The goal is the share of In replaced by Hg that brings the lattice parameter a of In4PN3 (Pmm2) to 3.635 Å, with a tolerance of 0.007 Å. The runs use PET-OMat-S in UPET. The search is limited to the settings 0, 6.25, 12.5 and 25 %.

We start at 0 % and obtain 3.727 Å. Because the first run already sits at an extreme setting and its value is too high, the search can only move in one direction. The next run takes 12.5 % and yields 3.630 Å. That is within the tolerance, which ends the search after two runs. To reach exactly 3.635 Å, interpolation between the runs suggests a setting of about 11.86 %.